I want to know at which pressure the change in volume per atom of NbSnS2 (P6_3/mmc) reaches -4.95 %, within 0.20 %. I answer this with r2SCAN calculations in VASP 6.6.1. The available runs cover 1.5, 3, 4.5 and 6 GPa and nothing in between.

My first calculation is at 3 GPa. It gives -3.39 %. The value is too high. With a single run I cannot tell the direction, so I make a second run at 6 GPa, which gives -6.24 %.

Drawing a straight line through the last two results puts the target at about 4.6 GPa. At 4.5 GPa, the nearest setting I can use, the result is -4.89 %. This result meets the target within the tolerance, and three runs were enough.